## Which pressure gives C (diamond) the wanted longitudinal speed of sound

At which pressure does C (diamond) have a longitudinal speed of sound of 18.14 km/s, within 0.02 km/s? The calculations below, done with PBEsol in VASP 6.6.1, answer this. We can only run the calculations at 0, 4, 8 and 12 GPa.

I started at 0 GPa, which gives 18.02 km/s. With the first run at the limit of the range giving a value that was too low, every remaining setting lies on one side of it. Next in line was 8 GPa, which gave 18.26 km/s. A straight line through the last two runs reaches the target at about 4.0 GPa. The nearest available setting is 4 GPa, which gives 18.14 km/s. This meets the target of 18.14 km/s within the tolerance, and the search stops after three runs.